**Setting the lattice parameter a of Al2AsP (Pmc2_1): a search over share of Al replaced by Ga**

At which share of Al replaced by Ga does the lattice parameter a of Al2AsP (Pmc2_1) reach 3.910 Å, within 0.001 Å? This is answered with PBEsol calculations in VASP 6.6.1. The available settings are limited to 0, 25, 50, 75 and 100 %.

At 0 % the result is 3.935 Å. Run one sat at the edge of the available settings and came out too high. With one side left to search, 25 % is next. Result: 3.929 Å. Not far enough yet. Continuing in the same direction to 75 %: 3.916 Å. By a linear estimate the target lies at about 98 %. The next run is at the nearest available setting, 100 %: 3.910 Å. This meets the target of 3.910 Å within tolerance, so no further runs are needed.

The table gives every run in chronological order.

```
share replaced (%)  a (Å)
0                   3.935
25                  3.929
75                  3.916
100                 3.910
```